To find which of 10 crystals of space group Cmcm has a band gap within 0.080 eV of 2.082 eV, I calculated the candidates in turn with SCAN, using VASP 6.6.1. All structures had been relaxed with r2SCAN first, and I used them as they were.

These are the candidates, each with its known mean atomic mass:

| candidate | mean atomic mass (u) |
|---|---|
| CaSO4 | 23 |
| Re3B | 142 |
| CrAsO4 | 32 |
| Ta2NbC3 | 82 |
| CrPO4 | 24 |
| NbCrO4 | 35 |
| SrPb | 147 |
| LaPt | 167 |
| CrSbO4 | 40 |
| MnCu2Sn | 75 |

The choice was guided by earlier results on crystals of space group Cmcm: those with a higher mean atomic mass mostly have a smaller band gap.

For CrAsO4, my first calculation, I got 1.696 eV. As the last result was too low, the search moved to a lower mean atomic mass and took CaSO4 (23 u), giving 6.823 eV. Too high. Next I took CrPO4, whose mean atomic mass is higher (24 u), and got 2.112 eV. So this is the crystal I was looking for, and I stopped after three runs.